Which of 13 crystals that contain titanium has an elastic constant C44 of 90.9 GPa, within 5.0 GPa? The elastic constant C44 is calculated with MACE-MPA-0 in MACE for one candidate at a time.

Previously calculated volumes per atom of the candidates are as follows.

| candidate | structure | volume per atom (Å³) |
|---|---|---|
| Ba2TiPbO6 | Fm-3m | 14.629 |
| Zr2TiSe6 | P-3m1 | 21.532 |
| Sc2TiInO6 | R3 | 11.939 |
| TiAlNi4 | F-43m | 12.322 |
| Ti8Al2C3N3 | P-3m1 | 11.718 |
| Cs2TiCl6 | Fm-3m | 33.060 |
| Ti3AlO6 | R3 | 10.158 |
| Ca3TiO5 | I4/mcm | 13.654 |
| Zr2TiN3 | P-3m1 | 11.363 |
| TiMoCN | P3m1 | 10.166 |
| TiTaB2 | R-3m | 11.823 |
| TiVC | R3m | 11.985 |
| KLaTi2O6 | P4/mmm | 12.205 |

Earlier results for crystals that contain titanium show that those with a larger volume per atom mostly have a lower elastic constant C44. This guides the choice of candidates. First candidate: TiAlNi4. Its elastic constant C44 is 84.9 GPa. Below target. Ti8Al2C3N3, whose volume per atom is smaller at 11.718 Å³, gives 132.6 GPa. Too high. Next is KLaTi2O6, with the larger volume per atom of 12.205 Å³, giving 94.1 GPa. This is the crystal that was sought. The search ends.